### Worked exercise: finding the biaxial strain in the (001) plane that gives SnO2 (Pbcn) a chosen density

The density of SnO2 (Pbcn) depends on the biaxial strain in the (001) plane. We look for the biaxial strain in the (001) plane at which it equals 6.925 g/cm³, within 0.009 g/cm³. All runs use PBEsol in the unnamed plane-wave code. Only the settings 0, +0.8, +1.6 and +2.4 % are available for the calculations.

At 0 %, the calculation gives 6.992 g/cm³. We have a value that is too high. It is known that stretching a crystal usually lowers its density. That points the search toward +1.6 %. With +1.6 % we obtain 6.865 g/cm³. A linear estimate from the last two runs gives about +0.84 %. The nearest setting we can use is +0.8 %. There the value is 6.928 g/cm³. The tolerance is met. The search took three runs.

Here are all the runs in a single table. The rows follow the sequence of the work.

```
strain (%),density (g/cm³)
0,6.992
1.6,6.865
0.8,6.928
```